### Screening crystals of three elements for a given effective hole mass

Here we search 14 crystals of three elements for an effective hole mass of 1.45 mₑ within 0.05 mₑ. We run PBE+D3 calculations in SIESTA 5.4.2, one candidate after the other. The following table gives the minimum direct gap for each candidate, as obtained in earlier calculations.

| candidate | minimum direct gap (eV) |
|---|---|
| Al5As3P2 (R3m) | 2.2 |
| MgHgS2 (P-4m2) | 1.3 |
| ZnGeP2 (Pna2_1) | 1.1 |
| Cd2PbTe3 (P3m1) | 1.3 |
| MgHgS2 (R3m) | 0.9 |
| Al2SeS (P-6m2) | 2.4 |
| MgZnSe2 (R3m) | 1.8 |
| LiAuO (I4/mmm) | 1.5 |
| In3BP4 (P-43m) | 1.0 |
| LaBO3 (P2_1/m) | 4.4 |
| AlInO3 (P6_3/mmc) | 2.4 |
| Mg2HgS3 (P6_3mc) | 1.4 |
| Al2SbAs (P3m1) | 0.6 |
| AlGa5As6 (Cm) | 0.5 |

For crystals of three elements, earlier results give a useful rule: the minimum direct gap and the effective hole mass mostly rise together, so a larger minimum direct gap points to a larger effective hole mass. We let this guide the search. We start with Cd2PbTe3. Its effective hole mass is 0.57 mₑ. We fell short, so next comes Al2SeS, whose minimum direct gap of 2.4 eV is larger. Its result is 0.55 mₑ. With Al2SeS, the result moved away from the target although the minimum direct gap pointed the other way. We take this into account and go on. To bring the result up, we pick a crystal with a larger minimum direct gap, namely LaBO3 at 4.4 eV. The calculation gives 1.43 mₑ. That is within the tolerance, so this crystal is the one we wanted.